**Selecting from crystals of three elements by maximum zone-centre phonon frequency without LO shift**

We searched 12 crystals of three elements for one with a maximum zone-centre phonon frequency without LO shift of 193.7 cm⁻¹, to within 20.0 cm⁻¹. Candidates were calculated one after the other with vdW-DF-cx in VASP.

The following table lists the volume per atom of each candidate, taken from earlier calculations.

<table>
<tr><th>candidate</th><th>structure</th><th>volume per atom (Å³)</th></tr>
<tr><td>AlGaRu2</td><td>P4/mmm</td><td>13.353</td></tr>
<tr><td>GaInSe2</td><td>P4/mmm</td><td>22.777</td></tr>
<tr><td>CdPbS2</td><td>P4/mmm</td><td>23.035</td></tr>
<tr><td>Zn2TeS</td><td>R3m</td><td>23.759</td></tr>
<tr><td>TiGeO3</td><td>cubic perovskite</td><td>11.411</td></tr>
<tr><td>ZrHfO4</td><td>P-4m2</td><td>11.022</td></tr>
<tr><td>CdSnS2</td><td>P4/mmm</td><td>21.837</td></tr>
<tr><td>MoTeS</td><td>R3m</td><td>20.782</td></tr>
<tr><td>LaNbO3</td><td>cubic perovskite</td><td>13.372</td></tr>
<tr><td>AlGaNi2</td><td>Heusler</td><td>11.850</td></tr>
<tr><td>AlGaIr2</td><td>P4/mmm</td><td>13.672</td></tr>
<tr><td>HfSnO4</td><td>P-4m2</td><td>11.252</td></tr>
</table>

The choice is guided by earlier results for crystals of three elements: those with a larger volume per atom mostly have a lower maximum zone-centre phonon frequency without LO shift.

1. We started with TiGeO3, which gives 580.6 cm⁻¹.
2. Too high a value calls for a larger volume per atom. The next candidate is CdSnS2, at 21.837 Å³, and it gives 198.7 cm⁻¹.

This crystal is the one we were looking for, and the search ends here.